The search concerns W2Se3S (single layer) and asks which biaxial strain in its plane brings its band gap to 1.606 eV, within 0.010 eV. The answer is obtained from PBEsol calculations in GPAW 26.7.0. Calculations are available only at 0, +0.5, +1 and +2 %.

Initially, a run is made at 0 %. It returns 1.693 eV.

A value that is too high at the very edge of the range leaves only one direction open. Accordingly, +0.5 % is tried next, with a result of 1.657 eV.

On a linear estimate from the last two points, the target would be met at about +1.21 %. A run at +1 %, the nearest setting available, gives 1.603 eV.

This is within the tolerance of the target, and the search ends here.

The table below summarises every run described above, in the sequence in which it was performed.

\begin{tabular}{lr}
\hline
strain (\%) & band gap (eV) \\
\hline
0 & 1.693 \\
0.5 & 1.657 \\
1 & 1.603 \\
\hline
\end{tabular}